# Finding the biaxial strain in the (0001) plane that gives Hf3CN2 (P-3m1) a chosen volume per atom

We want the biaxial strain in the (0001) plane at which Hf3CN2 (P-3m1) has a volume per atom of 11.665 Å³. A deviation of up to 0.030 Å³ is acceptable. The calculations use PBE in CP2K 2026.2. Only the settings -1.6, -0.8, 0, +0.8 and +1.6 % are open to us.

We begin at 0 %. The result is 11.906 Å³.

So far the value is too high. We know that stretching a crystal usually gives it more volume. The search therefore moves to −0.8 %. The result is 11.773 Å³.

The last two runs define a straight line. That line hits the target at roughly −1.45 %. The run at −1.6 %, the nearest setting, gives 11.645 Å³.

That result is close enough to the target of 11.665 Å³. The search stops here.